Objective: find the pressure at which the density of ZrTi2VSi4 (Pmm2) reaches 5.385 g/cm³ within 0.030 g/cm³. Each run is a PET-MAD-S 1.6 calculation in UPET. Runs are available only at the following settings: 0, 4, 8 and 16 GPa.

At 0 GPa, the calculated value is 4.740 g/cm³. Because pressure raises the density, and the value obtained so far is too low, the search moves to 8 GPa. This run gives 5.029 g/cm³. From a linear estimate the target lies at about 17.9 GPa. At 16 GPa, the nearest available setting, the value is 5.402 g/cm³. This is within the tolerance, and the search ends.